In this exercise we search among 13 crystals of space group Cm for one whose band gap is 0.799 eV within 0.040 eV. Each candidate is calculated in turn with PBE in the unnamed plane-wave code.

Each candidate is listed below together with its mean atomic mass, which is known beforehand.

| candidate | mean atomic mass (u) |
|---|---|
| ScAlGa2N4 | 33.43 |
| Nb3Co3Ni5 | 68.09 |
| GaNiAgPd | 85.68 |
| AlGa3B2P6 | 36.97 |
| SbAs6P5 | 60.51 |
| MnAlGaFeF10 | 28.39 |
| YGaIn2N4 | 55.54 |
| LaLuTa2S8 | 77.69 |
| Zn4CdGeO6 | 45.21 |
| GaIn5Sb6 | 114.53 |
| SiGe11 | 68.92 |
| ZrHf6TiN8 | 82.63 |
| Cd3TeSeS | 95.98 |

Earlier results for crystals of space group Cm show that mean atomic mass and band gap mostly move in opposite directions, so that a higher mean atomic mass tends to go with a smaller value of band gap. We use this to guide the choice among the candidates.

We start with ScAlGa2N4, for which the calculation gives 1.852 eV.

This is too high, so we turn to a crystal with a higher mean atomic mass: ZrHf6TiN8, whose mean atomic mass is 82.63 u. It gives 0.000 eV.

Joining the last two results by a straight line, we expect the target near a mean atomic mass of 61.40 u. The closest remaining candidate is SbAs6P5, at 60.51 u, which yields 0.000 eV.

Since the result is too low, we choose AlGa3B2P6, whose mean atomic mass of 36.97 u is lower. The calculation gives 0.893 eV.

A straight line through the last two results puts the target at a mean atomic mass of about 39.45 u. Of the candidates left, Zn4CdGeO6 comes nearest with 45.21 u, and it gives 0.789 eV.

With this result the search ends, since the crystal matches the target of 0.799 eV.